Which of 11 crystals of space group P6/mmm has a volume per atom of 14.534 Å³, within 0.500 Å³? The volume per atom is calculated for one candidate at a time with r2SCAN in VASP.

For all candidates, the mean atomic mass is known in advance. It is listed here.

| candidate | mean atomic mass (u) |
|---|---|
| BaLi2 | 50.40 |
| YCo6Ge6 | 67.56 |
| LuNi5 | 78.07 |
| Y3ScB8 | 33.18 |
| LaAu2 | 177.62 |
| LuCu5 | 82.12 |
| ScPt5 | 170.06 |
| LiHgC12 | 25.12 |
| ScP2 | 35.63 |
| NbAl2 | 48.96 |
| ScCo3B2 | 40.56 |

Within crystals of space group P6/mmm, the volume per atom is mostly larger where the mean atomic mass is higher. Earlier results show this trend. It guides which candidate comes next.

1. The first run is for YCo6Ge6. Its volume per atom is 13.233 Å³.
2. This is too low. A crystal with a higher mean atomic mass is next: LuNi5, with 78.07 u. It gives 12.951 Å³.
3. The result for LuNi5 moved away from the target, against the rule of thumb. The mean atomic mass is not all that counts. To bring the value up, we select ScPt5, whose mean atomic mass of 170.06 u is higher, and obtain 17.559 Å³.
4. Above the target. The search turns to LuCu5, whose mean atomic mass is 82.12 u, a lower value. Its result is 14.200 Å³.

The search ends with this crystal, after four runs. Its result is within the tolerance.